Search over share of Ni replaced by Co for a chosen formation energy in YNi4B (P6/mmm)

Search over the share of Ni replaced by Co for YNi4B (P6/mmm), target formation energy -0.333 eV/atom, tolerance 0.009 eV/atom. Method PBEsol, program SIESTA. The calculations can be done at 0, 25, 50 and 100 % and at no other settings.

Initial setting 50 %. Result: -0.416 eV/atom.

Below target. To find the direction, a second run at 25 %: -0.470 eV/atom.

A straight line through the last two runs reaches the target at about 88 %. Nearest available setting 100 %: -0.334 eV/atom.

The target was -0.333 eV/atom, and this result is within tolerance. Done.